## Selecting from films that contain zirconium by ionisation energy

Which of these 11 films that contain zirconium has an ionisation energy of 7.499 eV, within 0.100 eV? We calculate the ionisation energy with r2SCAN in VASP, one candidate at a time.

The table below lists the band gap of each candidate, taken from earlier calculations.

```
candidate       crystal structure    film  band gap (eV)
ZrHfO4(010)                    Pc   5.0 Å            3.9
ZrGeTe4(110)               Cmc2_1   7.7 Å            0.6
ZrHfS4(100)                 I-4m2   7.6 Å            1.1
BaZrS3(100)                  Pnma   3.5 Å            1.0
ZrBN2Cl(100)                I-4m2   5.9 Å            2.1
Cs2ZrI6(111)                Fm-3m   6.7 Å            2.3
ZrO2(100)                P4_2/nmc   5.4 Å            3.0
Sr2ZrTiO6(100)               I4/m  11.2 Å            3.4
ZrTiO4(100)                  Pmma   9.7 Å            2.6
ZrHfTi2O8(010)               Imm2  10.1 Å            2.2
ZrHfSe4(010)               P2_1/m   4.0 Å            1.9
```

For films that contain zirconium, earlier results give a useful rule: the band gap and the ionisation energy mostly rise together, so a larger band gap points to a higher ionisation energy. We let this guide the search. The first candidate is Sr2ZrTiO6(100), and its ionisation energy comes out as 6.350 eV. Too low. We therefore choose ZrHfO4(010), with a larger band gap of 3.9 eV, and obtain 7.511 eV. This crystal meets the target of 7.499 eV within the tolerance, so it is the one we were looking for. The search took two runs.